Lattice parameter a among crystals with the rock-salt structure

Our aim was to find a candidate among 14 crystals with the rock-salt structure with a lattice parameter a within 0.080 Å of 5.122 Å. The calculations were done one crystal at a time in VASP with PBE.

The known mean atomic mass values of the candidates are these:

| candidate | mean atomic mass (u) |
|---|---|
| CrBr | 65.95 |
| InTe | 121.21 |
| TaTe | 154.27 |
| AlC | 19.50 |
| ZnO | 40.69 |
| WPb | 195.52 |
| LaSb | 130.34 |
| TiSn | 83.29 |
| AgCl | 71.66 |
| AgBr | 93.89 |
| AgI | 117.39 |
| ZnS | 48.72 |
| BAs | 42.87 |
| SiN | 21.05 |

Earlier results for crystals with the rock-salt structure show that those with a higher mean atomic mass mostly have a larger lattice parameter a. We used this to guide which candidate to try.

The first candidate is BAs, and its lattice parameter a comes out as 4.619 Å. This is too low, so next we tried a crystal with a higher mean atomic mass: AgCl, whose mean atomic mass is 71.66 u. It gives 5.606 Å. Drawing a straight line through the two latest results, we expect the target near a mean atomic mass of 57.54 u. The closest remaining candidate is CrBr at 65.95 u, which gives 5.777 Å. With CrBr the value moved the wrong way, even though the rule of thumb said otherwise. The mean atomic mass alone does not settle it, so we went on. Since the result is too high, ZnS, whose mean atomic mass is lower at 48.72 u, was calculated next, giving 5.106 Å. This crystal fits the target of 5.122 Å, and the search ends after four runs.